Selecting among crystals of three elements by Young's modulus

A Young's modulus of 569 GPa, to within 10 GPa, is sought among 11 crystals of three elements. Each candidate in turn is calculated with PET-OMat-S in UPET 0.3.1.

For each candidate, the volume per atom is already known from previous calculations and is tabulated below.

```
candidate  structure  volume per atom (Å³)
Ga4In3P7         R3m                 23.23
NbWC2         P4/mmm                 10.93
La3InN         Pm-3m                 27.18
ScAl5N6           R3                 11.20
NbNi6Mo       P2_1/m                 12.08
Fe2Ni9Pt       P-3m1                 11.41
Mo3PC2           R32                 11.84
YAl8Ni4       I4/mmm                 14.41
VWN2            C2/c                  9.53
Zr2TaGe6        C222                 17.69
GaAgSe2        I-42d                 25.79
```

In earlier results for crystals of three elements, a lower Young's modulus was mostly found where the volume per atom was larger. This relation, limited to crystals of three elements, is used to select candidates.

First, Zr2TaGe6 is calculated, giving a Young's modulus of 198 GPa.

Since the result falls short of the target, NbWC2 is chosen next for its smaller volume per atom of 10.93 Å³. Its value is 417 GPa.

The result is below the target, which points to a crystal with a smaller volume per atom. VWN2, whose volume per atom is 9.53 Å³, gives 572 GPa.

This is the crystal sought, as its value is close enough to 569 GPa.